# Selecting a candidate by elastic constant C11 from crystals of space group I-4m2 that contain boron

Question: which of 9 crystals of space group I-4m2 that contain boron has an elastic constant C11 of 201.22 GPa, within 20.00 GPa? The elastic constant C11 is calculated for one candidate at a time with MACE-MPA-0 in MACE 0.3.16.

From earlier calculations, the volume per atom of each candidate is:

| candidate | volume per atom (Å³) |
|---|---|
| ErCoCuB2 | 11.231 |
| TaNbB2O8 | 9.133 |
| FePdB2 | 9.223 |
| In2BAsP2 | 21.668 |
| MnFeB2 | 7.745 |
| AlB2N3 | 7.368 |
| Ga2InB2P5 | 17.617 |
| FeCoB2 | 7.803 |
| WMoB2 | 10.469 |

Among crystals of space group I-4m2 that contain boron, a larger volume per atom has mostly gone with a lower elastic constant C11 in earlier results, and the search uses this as a guide.

1. The first candidate is AlB2N3, and its elastic constant C11 comes out as 599.97 GPa.
2. That is too high, so a crystal with a larger volume per atom is next: Ga2InB2P5, with a volume per atom of 17.617 Å³. It gives 136.01 GPa.
3. Since the result falls short, ErCoCuB2 is chosen for its smaller volume per atom of 11.231 Å³. Result: 279.24 GPa.

Search status: closed without a match. Based on the results so far and the rule guiding the search, the wanted crystal should have a volume per atom between 11.231 Å³ and 17.617 Å³. None of the untried candidates falls in that range. The closest result was that of Ga2InB2P5, at 136.01 GPa.